The target is a minimum direct gap of 1.51 eV for AlInP2 (R3m), to within 0.03 eV. Runs with PBE in the unnamed plane-wave code at different values of the thickness of a film with (11-20) faces are used to locate it. The available settings for this search are 4, 8.1, 12.1 and 16.2 Å, so the answer has to be taken from these alone.

A first calculation at 8.1 Å gives a value of 1.75 eV. This is too high, and a single run does not show which way to go. A second run at 4 Å gives 2.15 eV. The last step went the wrong way, so the next run is at 12.1 Å, on the other side. It gives 1.60 eV. Since the result is closer but still short of the target, we continue to 16.2 Å, which yields 1.52 eV. This lies within the tolerance, which completes the search.